Adjusting biaxial strain in the (001) plane to reach a target in-plane stress in Ba2HfTiO6 (Amm2)

At which biaxial strain in the (001) plane does the in-plane stress of Ba2HfTiO6 (Amm2) reach -5.66 GPa, within 0.80 GPa? Calculations with PBEsol in VASP 6.6.1 answer the question. Calculations are available only at -2, -1, +1 and +2 %.

The first run, at +2 %, gives 6.06 GPa. So far the value is too high. It is known that more stretching needs more tensile stress, and this points to +1 % as the next setting. The calculation there gives 3.14 GPa. By a linear estimate from the last two runs, the target lies at about -2.0 %. The closest setting that can be used is -2 %, and it gives -7.30 GPa. The results at -2 % and +1 % bracket the target. The next setting, -1 %, lies between them and gives -3.55 GPa. No available setting meets the target of -5.66 GPa. Its value lies between the results for the neighbouring settings -2 % and -1 %, but both miss the tolerance. The nearest is -2 %, at -7.30 GPa, and a linear interpolation places the target at about -1.6 %.